Reaching a target density in SrS (rock salt) by adjusting the pressure

For SrS (rock salt), the aim is a density of 3.723 g/cm³, within 0.010 g/cm³. The pressure is varied, and each setting is calculated with PBE in CP2K. Runs can be carried out at 0, 1, 2, 3 and 4 GPa, and at no other setting.

At 0 GPa, the first calculation gives 3.522 g/cm³. Because pressure raises the density, the search can respond to a value that is too low in a definite way. It continues with 2 GPa. That run gives 3.658 g/cm³. A linear estimate from the last two results points to about 3.0 GPa. The closest setting that can be used is 3 GPa. It yields 3.721 g/cm³. This lies within the tolerance of the target, and the search ends.